Our aim was to identify, among 10 crystals of the NiAs type, a crystal with an elastic constant C11 of 570.32 GPa to within 20.00 GPa. Each candidate's elastic constant C11 was calculated in turn with PBEsol in Quantum ESPRESSO. For each of the candidates, the volume per atom is available from previous calculations, as shown below.

```
candidate,volume per atom (Å³)
VP,12.867
TiS,14.262
TiN,9.284
TiAl,16.281
VAs,14.679
PtSn,19.977
RhTe,19.596
PdSb,20.218
NbC,10.968
AlRh,13.781
```

Among crystals of the NiAs type, a larger volume per atom has generally gone together with a lower elastic constant C11 in earlier results, so the search was steered accordingly.

The first candidate was AlRh, whose elastic constant C11 came out as 278.96 GPa. Since the value lay below the target, the next candidate was TiN, which has a smaller volume per atom of 9.284 Å³, and its calculation returned 575.45 GPa. This is the crystal that was sought, so the search ended here after two runs.